Tuning the gap between filled and empty levels of CdSe (wurtzite) through the share of Cd replaced by Be

The aim of this part is to find the share of Cd replaced by Be at which the gap between filled and empty levels of CdSe (wurtzite) reaches 1.561 eV, to within 0.010 eV, using HSE06 calculations in VASP. Only the settings 0, 5.56, 12.5 and 25 % were available for the runs.

I started with a run at 12.5 %, which gives 1.775 eV.
Since the value is too high and a single run cannot tell which direction to move in, a second run at 5.56 % was needed, and it gives 1.645 eV.
The last two runs give a straight line that meets the target at roughly 1.1 %, and the run at the closest available setting, 0 %, gives 1.564 eV.
Since this result lies within the tolerance, the search was complete after three runs.